## Targeting a prescribed volume per atom of SiSn (Cm) via the biaxial strain in the (001) plane

For SiSn (Cm), the biaxial strain in the (001) plane required for a volume per atom of 21.26 Å³ within 0.03 Å³ is located by successive revTPSS runs in VASP 6.6.1. Calculations are available only at the following settings: 0, +1, +2 and +3 %.

The search starts at +2 %, giving 21.21 Å³. The result so far is too low. Given that stretching a crystal usually gives it more volume, +3 % is chosen next and yields 21.34 Å³. No setting meets the tolerance. The target of 21.26 Å³ lies between the results for +2 % and +3 %, which are neighbouring settings, but neither result is close enough. The closest is +2 %, at 21.21 Å³. Linear interpolation between the two places the target at about +2.4 %.